For Si11Ge3 (Imm2), the pressure is varied until the lattice parameter c comes to 38.10 Å within 0.04 Å. Method: Tersoff, program: LAMMPS. Only the settings 0, 1.5, 3 and 6 GPa are available for calculation.

The search begins at 0 GPa, which gives 38.28 Å.
Result so far: too high. It is known that pressure usually shortens the lattice parameters. Accordingly, 3 GPa was run next and gave 37.89 Å.
By a straight line through the two latest results, the target lies at about 1.4 GPa. The run at 1.5 GPa, nearest to it, gives 38.08 Å.
The result lies within the tolerance of the target, so the search was ended after three runs.

The table below lists each run described above, in the sequence in which it was made.

\begin{tabular}{lr}
\hline
pressure (GPa) & c (Å) \\
\hline
0 & 38.28 \\
3 & 37.89 \\
1.5 & 38.08 \\
\hline
\end{tabular}